Calculations with GPAW 26.7.0, using PBEsol, are employed to determine the pressure at which the lattice parameter c of CsAuBr2Cl (Cm) equals 7.56 Å to within 0.01 Å. Calculations are, however, available only at 0, 0.5, 1, 1.5 and 2 GPa, so the answer must be drawn from these settings alone.

We begin at 0 GPa, which gives 7.70 Å. Because pressure usually shortens the lattice parameters, a value that is too high indicates which side of the range to explore. The next run, at 1 GPa, yields 7.56 Å. This falls within the tolerance, and the search concludes after two runs.